### Finding the shear strain between [001] and [110] that gives InP (zinc blende) a chosen band gap

The goal here is to find the shear strain between [001] and [110] at which InP (zinc blende) has a band gap of 1.57 eV, within 0.02 eV. We answer this with TASK, using GPAW 26.7.0. For the structure relaxation, HSE06 was used, which is not the method behind the values shown here. The set of allowed settings is limited to 0, +2.25, +4.5 and +6.75 %.

As a starting point, we take 0 %. The result is 1.77 eV. The first run used a setting at one end of the range, and its value came out too high. Only settings on one side remain, so the next run uses +4.5 %. It gives 1.57 eV. This meets the tolerance, and the search finishes.